# Finding the strain along [100] under uniaxial stress that gives CaHfAl2O6 (Imm2) the wanted band gap

Goal: the strain along [100] under uniaxial stress that brings the band gap of CaHfAl2O6 (Imm2) to 4.033 eV, within 0.007 eV. Each run is a calculation with PBEsol in GPAW with local orbitals. The setup allows runs at -1.2, 0, +1.2 and +2.4 %, with no settings in between or beyond these.

The first run, at -1.2 %, gives 4.118 eV.

The starting point was the extreme setting, and the value it produced was too high. Because no setting lies further out, the remaining candidates are all on one side. Running +1.2 % gives 4.028 eV.

That is close enough to the target of 4.033 eV, and the search stops after two runs.